**Locating the wanted ionisation energy among films that contain cadmium**

Goal: an ionisation energy of 4.4 eV, within 0.1 eV, among 12 films that contain cadmium. One candidate per run, calculated with r2SCAN in the unnamed plane-wave code. All calculations use structures relaxed earlier with PBE. Each candidate's band gap, as obtained in earlier calculations, is given here.

```
candidate	crystal structure	film	band gap (eV)
MgZn3Cd2O6(100)	C2	15.2 Å	1.17
Cd2HgTe2Se(010)	Imm2	4.6 Å	1.79
CdSnTe3(11-20)	R3m	4.4 Å	1.32
V2Cd2O7(110)	C2/m	5.5 Å	2.94
Cd6TeSe2S3(10-10)	P31m	13.0 Å	1.67
ZnCdTeSe(11-20)	R3m	19.7 Å	1.45
ZnCd3Se2S2(010)	Cm	10.4 Å	1.87
MgZnCdO3(11-20)	P3m1	6.3 Å	1.34
CdPbTe2(10-10)	R-3m	3.9 Å	0.35
Zn4CdO5(10-10)	–	14 Å, Cd at the surface	0.79
MgCd3O4(010)	Cm	5.3 Å	1.55
MgZn3CdCuO6(10-10)	–	10 Å, Cu at the surface	0.97
```

Earlier results for films that contain cadmium indicate that those with a larger band gap mostly have a higher ionisation energy, and the search uses this.

1. The first candidate is MgZn3Cd2O6(100), with an ionisation energy of 5.9 eV.
2. This is too high, so the next candidate has a smaller band gap: CdPbTe2(10-10), with 0.35 eV. It gives 4.4 eV.

With this crystal the target 4.4 eV is met, and the search ends after two runs.